Screening crystals that contain tin by their band gap

Here 9 crystals that contain tin are checked one at a time for a band gap of 0.898 eV, to within 0.070 eV, using LDA in VASP 6.6.1. The crystal structures were relaxed beforehand with PBEsol. The table below gives the mean atomic mass of each candidate, which is known beforehand.

```
candidate	structure	mean atomic mass (u)
Cu2WSnO6	R-3	52.6
Cd2GeSnO6	R3	51.2
HfSn3O8	Pmmm	55.2
CdSnO3	R32	55.8
SiGe5Sn2	Pm	78.6
Cu3Ag3Sn2	Amm2	94.0
GeSn2C	Pmn2_1	80.5
BaSrZrSnO6	F-43m	53.1
Ce3SnO8	C2/m	55.6
```

The choice is guided by earlier results for crystals that contain tin. There, crystals with a higher mean atomic mass mostly had a smaller band gap.

Candidate one is CdSnO3, which gives 0.468 eV.

Since the result is too low, we turn to Cd2GeSnO6, which has a lower mean atomic mass (51.2 u). It gives 0.868 eV.

That matches 0.898 eV within the tolerance, so this is our crystal.